This memo tracks a search: for Sr3LaTaAl3O12 (Amm2), what strain along [100] under uniaxial stress brings the uniaxial stress to 3.775 GPa within 0.400 GPa? Each run uses PBEsol in VASP 6.6.1. We can run the calculations at -1.6, -0.8, +0.8 and +1.6 % and at no other settings.

Starting point: +0.8 %, which gives 2.013 GPa.

So far the result is too low. We know that more stretching needs more tensile stress, so that points to +1.6 % as the next setting. It gives 3.877 GPa.

That is inside the tolerance, so the search stops here after two runs.